This search looks for the pressure at which WS3 (P4/nmm) has a lattice parameter c of 5.6143 Å, within 0.0200 Å. Each run uses PBE+D3(BJ) in VASP. Runs are available only at 0, 0.5, 1 and 2 GPa.

The search starts at 0 GPa. The result is 5.7095 Å. The last result was too high. The next setting was chosen on the side indicated by a known effect. That effect is that pressure usually shortens the lattice parameters. With 1 GPa, the value is 5.5238 Å. A linear estimate from the last two runs puts the target near 0.51 GPa. The closest setting is 0.5 GPa, which gives 5.6021 Å. This is within the tolerance of the target, so the search stops.